For AlIn3Sb4 (Pmm2), we search for the share of Sb replaced by As that gives a volume per atom of 31.96 Å³ within 0.30 Å³. The calculations use PBE in VASP 6.6.1. Calculations are possible at 0, 37.5, 50, 87.5 and 100 % and at no intermediate or further settings.

A first calculation at 100 % gives 27.95 Å³. A first result below the target at the outermost setting leaves only one direction open. The search therefore turns to 50 % and finds 31.29 Å³. From a linear estimate through the last two runs, the target lies at about 40 %. The closest setting we can use is 37.5 %, which gives 32.15 Å³. With this value inside the tolerance, no further run is needed.

The runs described so far appear in the following table in the order of their completion.

```
share replaced (%)  volume per atom (Å³)
100                                27.95
50                                 31.29
37.5                               32.15
```